The search described below seeks the pressure at which ZrHfO4 (P-4m2) has a change in volume per atom of -5.568 %, within 0.200 %, with every run done with PET-OMAD-S in UPET. Runs are available at 3, 6, 9 and 12 GPa and at no other settings, which means the setting in question can only be one of these.

A first calculation at 3 GPa yields -1.623 %. The first run sat at one end of the available settings, and its value came out too high. That left settings on one side only, so the search moved to 9 GPa, which gave -4.401 %. From a straight line through the last two runs, the target should be reached at about 11.5 GPa. The next run is therefore made at 12 GPa, the nearest setting available, and gives -5.555 %. This satisfies the tolerance, and the search is complete.